### Choice of biaxial strain in the (0001) plane to reach a specified volume per atom for GaFe3 (P6_3/mmc)

For GaFe3 (P6_3/mmc), the biaxial strain in the (0001) plane is sought at which the volume per atom equals 11.790 Å³ within 0.040 Å³. The search uses PBEsol as implemented in VASP. Calculations can be run only at the following settings: -1.5, 0, +1.5 and +3 %.

Run one is made at 0 % and gives 11.552 Å³. The value so far is too low. Since stretching a crystal usually gives it more volume, the next setting lies on the side this indicates, and +3 % gives 12.016 Å³. On a linear estimate from the two most recent runs, the target lies near +1.5 %. A run at +1.5 %, the nearest available setting, gives 11.794 Å³. With this the target of 11.790 Å³ is met to within tolerance, and no further runs are needed.